This search covers 12 crystals that contain oxygen and looks for an electronic permittivity of 7.98 within 0.20, using PBE as implemented in VASP for one candidate after another.

From earlier calculations we already know the minimum direct gap of every candidate. Here they are:

| candidate | structure | minimum direct gap (eV) |
|---|---|---|
| Li3SbO4 | P-43m | 3.55 |
| BaHfAl2O6 | P4/mmm | 2.53 |
| Si3GeO8 | C2 | 4.65 |
| Ca2ZrSnO6 | P4/mmm | 2.91 |
| SiO2 | P4_12_12 | 5.50 |
| TiO2 | rutile | 1.82 |
| Na4B2O5 | C2/c | 3.70 |
| Rb3NbO8 | I-42m | 2.97 |
| AlInO3 | R3m | 2.27 |
| LiTaO3 | cubic perovskite | 3.10 |
| Ga2O3 | Pbcn | 2.26 |
| TaSn2BiO6 | R-3 | 1.97 |

For crystals that contain oxygen, earlier results show an electronic permittivity that is mostly lower where the minimum direct gap is larger. We let this guide which candidate to try.

First up is Rb3NbO8, with a result of 2.69.

To bring the value up we choose a smaller minimum direct gap: TiO2 has 1.82 eV and gives 7.92.

This is close enough to the target of 7.98, and the search ends with this crystal after two runs.